Calculations with r2SCAN in VASP were used to establish the biaxial strain in the (100) plane at which TiSn3Se2S6 (C2) attained an in-plane stress of -1.23 GPa, with a tolerance of 0.10 GPa. The grid of settings comprised -1.6, -0.8, +0.8 and +1.6 % only.

At +1.6 %, the initial calculation yielded 0.95 GPa. The result was too high. It is known that more stretching needs more tensile stress. The search therefore moved to -0.8 %, and this run gave -0.55 GPa. A linear estimate from the last two runs placed the target near -1.89 %, so the next run was made at -1.6 %, the closest available setting. It gave -1.17 GPa. The run at -1.6 % gave -1.17 GPa, which met the target of -1.23 GPa.

In the order of execution, the runs described in this section were as follows.

| strain (%) | in-plane stress (GPa) |
|---|---|
| 1.6 | 0.95 |
| -0.8 | -0.55 |
| -1.6 | -1.17 |